Calculations with AK13 in VASP were made, one candidate at a time, to find which of 8 crystals of three elements had an effective electron mass of 0.36 mₑ within 0.01 mₑ. Before these calculations, the structures had been relaxed with HSE06.

Each candidate's minimum direct gap, known from previous calculations, is shown in the table below.

```
candidate,structure,minimum direct gap (eV)
GaBiO3,Cm,4.1
CaGe2O5,C2/c,3.8
InAlSb2,P3m1,1.1
MgSiO3,R-3,8.2
CaSi2O5,C2/c,6.9
MgSiO3,Cmcm,6.6
CaSn2O5,C2/c,2.9
CaPb2O5,C2/c,1.2
```

Among crystals of three elements, earlier results had shown that the effective electron mass was mostly larger where the minimum direct gap was larger. The candidates were picked with this in mind.

1. The search began with MgSiO3 (Cmcm), which gave 0.44 mₑ.
2. The result was too high. Next came GaBiO3, with a smaller minimum direct gap of 4.1 eV, which gave 0.51 mₑ.
3. With GaBiO3, the result moved away from the target despite its minimum direct gap. The rule of thumb did not hold here, and the search went on. Since the value exceeded the target, CaPb2O5, with its smaller minimum direct gap of 1.2 eV, was taken next, giving 0.36 mₑ.

That result was within the tolerance, and the search among the crystals ended with this one.